Target: a volume per atom of 11.03 Å³, within 0.50 Å³. Candidates: 10 crystals that contain magnesium. Method: revTPSS in VASP 6.6.1, one candidate per run. The known mean atomic masses of the candidates are as follows.

| candidate | mean atomic mass (u) |
|---|---|
| NaMgBi (P4/nmm) | 85.4 |
| MgS (wurtzite) | 28.2 |
| Mg2ZnO3 (P-3m1) | 27.0 |
| Mg3Zn2O5 (I4/mmm) | 28.4 |
| MgNi3B (Pm-3m) | 42.2 |
| MgGaB2C2 (Pmm2) | 23.3 |
| MgIn (P4/mmm) | 69.6 |
| MgPdSb (half-Heusler) | 84.2 |
| MgSe (NiAs type) | 51.6 |
| Mg4SO3 (Pm-3m) | 22.2 |

In earlier results for crystals that contain magnesium, a larger volume per atom mostly comes with a higher mean atomic mass. Candidates are chosen with this in mind. For Mg3Zn2O5, the first candidate, the volume per atom is 9.61 Å³. Below the target, the search moves to a higher mean atomic mass and takes MgNi3B (42.2 u). This gives 11.14 Å³. The tolerance is met. The search is complete after two runs.